**Adjustment of the electronic permittivity of GaP (zinc blende) by variation of the strain along [111] under uniaxial stress**

This page records a search for the strain along [111] under uniaxial stress that gives GaP (zinc blende) an electronic permittivity of 10.75, within 0.01. All runs were made with PBEsol in VASP 6.6.1. Runs may be carried out at -2, -1, 0, +1 and +2 %, and at no other settings.

At 0 %, a value of 10.62 is found in the first run. Too low a value is found, but one run does not show the direction. A second run at −1 % gives 10.58. The value moved away from the target. A run on the other side, at +2 %, gives 10.75. This result is accepted, as it falls within the tolerance of the target. The search required three runs.